Share of K replaced by Na as a handle on the Debye temperature of KH (rock salt)

In this exercise, the share of K replaced by Na is varied until the Debye temperature of KH (rock salt) lies within 10 K of 547 K. The Debye temperature is calculated with r2SCAN+D3(BJ) in GPAW. Runs can only be set up at the following settings: 0, 25, 50, 75 and 100 %.

The first run, at 25 %, gives 360 K. The value is too low. One run alone does not tell the direction, so we try 0 % next and get 326 K. The direction has to be reversed, so the next run is at 50 %, which yields 403 K. Since the last step did not go far enough, we continue to 75 % and get 459 K. The last step went the right way but not far enough, so the next run is at 100 %. It gives 547 K. Since this is within the tolerance, no further runs are needed. In total the search took five runs.